The question was at which biaxial strain in the (100) plane Ba2CrCuF8 (Fmmm) would have a strain normal to the plane of 1.558 %, to within 0.200 %. Calculations with PET-OMat-S in UPET were used to answer it. Runs were possible only at the settings -1.5, -0.75, +0.75 and +1.5 %, so the calculations were limited to these values.

A first run was made at −0.75 %. It gave 0.829 %. At this point the value was too low. From physics, a crystal that is stretched in a plane usually gets thinner across it. Following this, −1.5 % was run next and gave 1.648 %.

This result was close enough to the target of 1.558 %, and the search was stopped after two runs. By interpolating between the runs, I estimated that exactly 1.558 % would be reached at about −1.418 %.